# Biaxial strain in the (0001) plane required for a given bulk modulus of GaAlN2 (P3m1)

For GaAlN2 (P3m1), the biaxial strain in the (0001) plane was sought at which the bulk modulus equals 213 GPa to within 3 GPa, using Quantum ESPRESSO with PBEsol. The runs are restricted to the settings -2.4, -1.2, 0, +1.2 and +2.4 %.

At -2.4 %, the first calculation yielded 226 GPa. The first run was made at the extreme end of the available settings, and its result was too high. Only settings on one side therefore remain, and 0 % was taken next. It gave 196 GPa.

A linear estimate from the last two results places the target near -1.4 %. The closest available setting is -1.2 %, which gave 211 GPa. This is within the tolerance of the target, and the search was ended after three runs.